PBE calculations in Quantum ESPRESSO 7.5, one candidate at a time, seek an electron affinity of 3.6 eV (within 0.1 eV) among 10 films with (010) faces that contain sulfur.

The band gap of each candidate is known from earlier calculations:

```
candidate       crystal structure    film  band gap (eV)
Sb2Te2S(010)                 C2/m   8.3 Å           1.04
CuAgS(010)                   Cmcm  10.3 Å           0.48
Zn4TeSeS2(010)                 Cm  10.1 Å           1.90
GaCuSeS(010)                   Cc   3.9 Å           1.96
Mg2TeS(010)                    Cm   6.5 Å           2.44
Au2S3(010)                   Fdd2   7.2 Å           0.40
Ge3TeSeS(010)                  Cm  10.0 Å           0.73
Ge2TeS(010)                    Cm   6.1 Å           0.82
BaCSNCl(010)               P2_1/m   7.0 Å           3.80
SnPbTeS(010)                   Cm   8.8 Å           0.98
```

In earlier results for films with (010) faces that contain sulfur, the electron affinity is mostly smaller where the band gap is larger. Candidates are chosen accordingly.

First candidate: BaCSNCl(010), giving 1.7 eV. The result is too low, so Sb2Te2S(010) follows, with a smaller band gap of 1.04 eV. It yields 3.9 eV. This is too high, so a crystal with a larger band gap comes next: Zn4TeSeS2(010), with 1.90 eV. It gives 3.8 eV. Too high. Next is GaCuSeS(010), whose band gap is larger at 1.96 eV, giving 3.7 eV. With the result inside the tolerance of the target, this crystal is the one sought. The search took four runs.